At which biaxial strain in the (001) plane does the mean nearest-neighbour distance of WMo3Si8 (C2/m) reach 2.557 Å, within 0.002 Å? Calculations with r2SCAN in VASP answer this. Runs can only be done at -1.6, -0.8, 0, +0.8 and +1.6 %. Nothing in between is available.

The first run, at 0 %, gives 2.585 Å. The value so far is too high. Since stretching a crystal usually moves its atoms apart, the next run moves to -0.8 %, which gives 2.572 Å.

A straight line through the last two runs reaches the target at about -1.72 %. The nearest available setting is -1.6 %, which gives 2.558 Å. That is close enough to the target of 2.557 Å, so the search stops here after three runs.